### Setting the lattice parameter c of Ge2Pb (P-6m2) with the share of Ge replaced by Si: a worked example

Which share of Ge replaced by Si gives Ge2Pb (P-6m2) a lattice parameter c of 21.1810 Å? We accept any result within 0.0400 Å. To find out, we run PBE calculations in GPAW. Keep in mind that only a few settings are available. They are 0, 12.5, 62.5, 75 and 100 %.

We begin at 0 %. The first run gives 21.7910 Å. The first run sat at one end of the range of settings, and its result came out too high. That leaves settings on one side only. The next run, at 12.5 %, gives 21.6833 Å.

A linear estimate from the last two runs points to about 71 %. We cannot use that exact value. The closest setting is 75 %, and it gives 21.1850 Å. We have hit the target within the tolerance. The search is over.

Every run we made so far appears in the table below. The runs are listed from first to last.

| share replaced (%) | c (Å) |
|---|---|
| 0 | 21.7910 |
| 12.5 | 21.6833 |
| 75 | 21.1850 |